**Setting the volume per atom of LuOs3B2 (P6/mmm) by variation of biaxial strain in the (10-10) plane**

Calculations (PBEsol, the unnamed code) are used to find at which biaxial strain in the (10-10) plane the volume per atom of LuOs3B2 (P6/mmm) equals 13.19 Å³, to within 0.02 Å³. Calculations can be carried out at -1.6, -0.8, 0, +0.8 and +1.6 % and at no other settings.

Run 1, at −0.8 %: 12.84 Å³. The value so far is too low. Since stretching a crystal usually gives it more volume, the next setting was taken on the side this indicates: 0 %, which gave 12.95 Å³. The last two runs, joined by a straight line, put the target near +1.75 %. At +1.6 %, the nearest available setting, 13.18 Å³ is obtained. The result lies within the tolerance of the target, so the search was ended after three runs.